Target lattice parameter c for LaC2 (I4/mmm) and the share of C replaced by B that yields it

Search for LaC2 (I4/mmm): at what share of C replaced by B is the lattice parameter c equal to 6.94 Å, within 0.03 Å? Each run is a SevenNet-0 calculation in SevenNet. Runs are available only at 0, 25, 50, 75 and 100 %.

The first run is at 25 %. It gives 6.76 Å. This is below the target. To find the direction, a second run is made at 50 %. It gives 6.92 Å. This meets the target of 6.94 Å. No further runs.